Finding a crystal with a given minimum optical phonon frequency among crystals that contain niobium

Here the question is which of 10 crystals that contain niobium reaches a minimum optical phonon frequency of 41 cm⁻¹, give or take 4 cm⁻¹. The minimum optical phonon frequency is computed for one candidate at a time, with PET-OMat-S+D3(BJ) in UPET 0.3.1.

The following table collects the bulk modulus of the candidates, as obtained in earlier calculations.

```
candidate,bulk modulus (GPa)
Nb3Al3N8 (Pm),135
TaNb2PO10 (P-4),49
NbBr2Cl2 (Cm),14
NbAlO4 (I-4m2),173
NbBiBr8 (C2/m),12
TaNbP2 (C2),208
Li3NbO4 (Pnma),57
TaNbAs2O10 (Pm),117
TaNb2Sb3 (Cm),141
NbCrO4 (Cmcm),88
```

The choice is guided by earlier results for crystals that contain niobium, in which a higher bulk modulus mostly goes with a higher minimum optical phonon frequency. The first candidate is NbAlO4, and its minimum optical phonon frequency comes out as 168 cm⁻¹. Because the last result is too high, the next choice is NbBiBr8, a crystal with a lower bulk modulus (12 GPa). It gives 29 cm⁻¹. From a straight line through the two most recent results, the target corresponds to a bulk modulus of about 26 GPa. The closest remaining crystal is NbBr2Cl2 (14 GPa), with a result of 39 cm⁻¹. This matches the target of 41 cm⁻¹ within the tolerance, so this crystal is the one we were looking for, found after three runs.